## A crystal with a chosen band gap among crystals that contain silicon

The task is to find which of 12 crystals that contain silicon has a band gap of 6.188 eV, within 0.200 eV. The band gap is calculated for one candidate at a time, with r2SCAN+D3(BJ) in VASP. The structures used here come from an earlier relaxation with PBEsol.

The mean atomic mass of every candidate is already known. It is listed below.

```
candidate	mean atomic mass (u)
MgHgSi2S6 (R3)	47
SiO2 (C222_1)	20
SiO2 (C2)	20
Li3La3Si4 (Amm2)	55
Ga2CdSiO6 (P-6m2)	38
HgSiH2O4 (Pm)	37
SiGeP2O (Cc)	36
Si2GeSnSe8 (Imm2)	73
Si2GeSnO8 (Imm2)	31
Si3Ge3N8 (C2)	30
Si4GeC (Imm2)	33
InSi (I-4m2)	71
```

Earlier results cover crystals that contain silicon. In them, a smaller band gap usually accompanies a higher mean atomic mass. That trend guides which candidate comes next.

The search starts with HgSiH2O4. The result is 1.280 eV. The value falls short. A lower mean atomic mass should help. SiO2 (C222_1) has 20 u and gives 6.170 eV. The match is found. The search ends here, after two runs.